The goal is the pressure that brings the minimum direct gap of NaH2ClO (Cmcm) to 5.256 eV, with a tolerance of 0.020 eV. The runs use PBE in Quantum ESPRESSO 7.5. A relaxation with PBEsol precedes these calculations and supplies the crystal structures. The search is limited to the settings 0, 1.5, 3 and 4.5 GPa.

A first run at 1.5 GPa returns 5.457 eV.

This is too high, and one run does not show which way to move, so the second run goes to 0 GPa. It gives 5.269 eV.

The result matches the target of 5.256 eV within the tolerance, and the search stops after two runs.